Search over share of S replaced by Te for a target lattice parameter b in NbWS4 (single layer)

The task is to find the share of S replaced by Te at which the lattice parameter b of NbWS4 (single layer) reaches 6.05 Å, within 0.02 Å, using LDA calculations in GPAW 26.7.0. Runs are possible at 0, 25, 50, 75 and 100 % only, so the answer has to be one of these settings.

At 75 %, the first run yields 5.96 Å.
This is too low, and one run does not show which way to go, so a second run is made at 50 %. It gives 5.77 Å.
The wrong direction was taken, so 100 %, on the other side, is tried next. It yields 6.06 Å.
This is within the tolerance, and the search ends after three runs.
Between the runs, an interpolation places the setting for exactly 6.05 Å near 97.5 %.